The biaxial strain in the (0001) plane is varied until the mean nearest-neighbour distance of AlAs (wurtzite) lies within 0.0010 Å of 2.4592 Å. The mean nearest-neighbour distance is obtained with LDA in VASP. Only the settings -3, -1.5, 0, +1.5 and +3 % are available for calculation.

Run 1 is at 0 % and gives 2.4416 Å.

The last result was too low. The relevant physical fact is that stretching a crystal usually moves its atoms apart. Accordingly, +1.5 % was chosen next. This run gave 2.4558 Å.

The target has not yet been reached in this direction. The next run is at +3 % and gives 2.4593 Å.

This is within the tolerance. The search is complete.